We look for a crystal among 11 crystals with the cubic Laves structure whose bulk modulus is 90.72 GPa, to within 6.00 GPa. Each candidate is calculated in turn with PET-OMat-S, using UPET.

The following table lists the mean nearest-neighbour distance of each candidate, taken from earlier calculations.

| candidate | mean nearest-neighbour distance (Å) |
|---|---|
| HfIr2 | 2.77 |
| ZrMo2 | 2.85 |
| LaAl2 | 3.05 |
| NaPt2 | 2.83 |
| ZrAl2 | 2.81 |
| CaIr2 | 2.83 |
| SrPd2 | 2.97 |
| CaPt2 | 2.88 |
| ScIr2 | 2.77 |
| HfV2 | 2.73 |
| Li2Pb | 2.99 |

Earlier results for crystals with the cubic Laves structure show that those with a larger mean nearest-neighbour distance mostly have a lower bulk modulus. This guides the choice of the next candidate.

1. The search begins with SrPd2. Its calculated bulk modulus is 77.99 GPa.
2. Since the value is too low, the next candidate is ZrMo2, with a smaller mean nearest-neighbour distance of 2.85 Å. Its result is 182.86 GPa.
3. This is too high, so a crystal with a larger mean nearest-neighbour distance is next: CaPt2, whose mean nearest-neighbour distance is 2.88 Å. It gives 126.10 GPa.

Taken together, the results and the search rule indicate that the wanted crystal should have a mean nearest-neighbour distance in the range from 2.88 Å to 2.97 Å. None of the untried candidates has a mean nearest-neighbour distance in this range, so the search stops here. Of all crystals computed, SrPd2 came closest, with 77.99 GPa.